Al2PtIr (P4/mmm): adjusting biaxial strain in the (001) plane to reach a set mean nearest-neighbour distance

Runs with PBE in GPAW 26.7.0 search for the biaxial strain in the (001) plane that brings the mean nearest-neighbour distance of Al2PtIr (P4/mmm) to 2.6406 Å, within 0.0005 Å. The available settings are 0, +1, +2 and +3 %, and nothing in between can be run.

The first run, at +2 %, gives 2.6481 Å. Current value: too high. It is known that stretching a crystal usually moves its atoms apart. Accordingly, 0 % comes next and gives 2.6409 Å. Here the search ends, since the result is within the tolerance.